Our task is to find the share of Ga replaced by In that brings the volume per atom of GaP (zinc blende) to 21.602 Å³, within 0.300 Å³. Each trial is a calculation with PBEsol, run in SIESTA 5.4.2. Runs can only be made at 0, 25, 50, 75 and 100 %.

The search begins at 75 %, and this run gives 24.437 Å³. We are above the target so far. To learn which way to go, we calculate at 100 % as well, which gives 25.852 Å³. A linear estimate from the last two runs puts the target at about 25 %. The closest setting we can use is 25 %, and it gives 21.763 Å³. This is within the tolerance of the target, so the search ends after three runs.